For Si5Sn (I-4m2), the strain along [100] under uniaxial stress is varied until the mean nearest-neighbour distance reaches 2.3825 Å within 0.0010 Å, with each run calculated by PBEsol in VASP. At settings other than -3.6, -2.4, -1.2 and 0 %, no runs could be done.

The search begins at 0 %, and the result there is 2.4040 Å. Up to this point the value was too high. It is known that stretching a crystal usually moves its atoms apart, so the search moved to -1.2 % and obtained 2.3969 Å. A linear estimate based on the last two runs points to about -3.6 %. We therefore run at -3.6 %, the closest available setting, and obtain 2.3819 Å. This meets the target within the tolerance, which ended the search.